This section searches for the shear strain between [110] and [001] at which BaZrO3 (cubic perovskite) has a mean nearest-neighbour distance of 2.2673 Å, within 0.0005 Å. The runs use r2SCAN in the unnamed plane-wave code. Results are available for 0, +1.5, +3 and +4.5 %, and nowhere in between.

Starting at 0 % gives a value of 2.2767 Å. Starting from an end of the range produced a value that was too high, so all remaining candidates lie on one side. Next in line is +1.5 %, with a result of 2.2736 Å. The last two runs, joined by a straight line, point to about +4.5 %. The nearest setting available is +4.5 %, and it gives 2.2675 Å. With the target of 2.2673 Å met within the tolerance, the search ends.

In the order in which they were made, the runs described above are as follows.

| strain (%) | mean nearest-neighbour distance (Å) |
|---|---|
| 0 | 2.2767 |
| 1.5 | 2.2736 |
| 4.5 | 2.2675 |